### Crystals of three elements with a given density

Which of 12 crystals of three elements has a density of 5.77 g/cm³, within 0.10 g/cm³? The density is calculated for one candidate at a time with SevenNet-l3i5+D3(BJ) in SevenNet. The mean atomic mass of each candidate is already known:

| candidate | mean atomic mass (u) |
|---|---|
| Zr2N2O (I4/mmm) | 45.29 |
| In2PN (Pmc2_1) | 68.66 |
| MgIn2S4 (P6_3mc) | 54.60 |
| GaAlN2 (P3m1) | 31.18 |
| ScAgS2 (R3m) | 54.24 |
| SrHfSe3 (P4mm) | 100.60 |
| Ba2Hf7O16 (R-3) | 71.20 |
| ZrTiO4 (P2_1) | 33.85 |
| ZrTi3O8 (P1) | 30.23 |
| HgIBr (P-4m2) | 135.80 |
| ScPdAs (half-Heusler) | 75.43 |
| ZrSi3O8 (P3m1) | 25.29 |

Among crystals of three elements, a higher mean atomic mass has mostly gone with a higher density in earlier results. The choice of candidates follows this rule.

Starting with Ba2Hf7O16, the result is 9.14 g/cm³. To lower the result, ZrTi3O8, with a lower mean atomic mass of 30.23 u, is calculated next: 4.80 g/cm³. From the last two results, a linear estimate gives a mean atomic mass of about 39.39 u. The closest candidate left is ZrTiO4 (33.85 u), which gives 5.22 g/cm³. To raise the result, Zr2N2O, with a higher mean atomic mass of 45.29 u, is calculated next: 4.16 g/cm³. Zr2N2O moves the result away from the target, so more than mean atomic mass matters. Since the value is too low, In2PN follows, with its higher mean atomic mass of 68.66 u. The result is 5.72 g/cm³. This crystal meets the criterion, and the search concludes after five runs.